Among 11 crystals of space group P31m that contain nitrogen, we want one with a density of 6.51 g/cm³, give or take 0.09 g/cm³. The calculations use r2SCAN in the unnamed code and treat one candidate per run. To guide the choice, here is the mean atomic mass of every candidate, known before the search.

| candidate | mean atomic mass (u) |
|---|---|
| Al2Ga3InN6 | 38.50 |
| Al2GaIn3N6 | 46.02 |
| Ga6AsN5 | 46.94 |
| Ga6As5N | 67.25 |
| Al5InN6 | 27.81 |
| Ga2InB3P3N3 | 35.14 |
| Sc3Al3In5BN12 | 40.37 |
| AlIn5N6 | 57.09 |
| B6PN5 | 13.82 |
| ZrTi2Zn3N6 | 38.93 |
| In6PN5 | 65.83 |

Among crystals of space group P31m that contain nitrogen, a higher mean atomic mass has mostly gone with a higher density in earlier results, and the search uses this to choose the next candidate. Our first calculation, for Ga6AsN5, gives a density of 6.06 g/cm³. Too low, so we choose a higher mean atomic mass. The next candidate is AlIn5N6 (57.09 u), which gives 6.50 g/cm³. Since this matches 6.51 g/cm³ within the tolerance, the search ends with this crystal.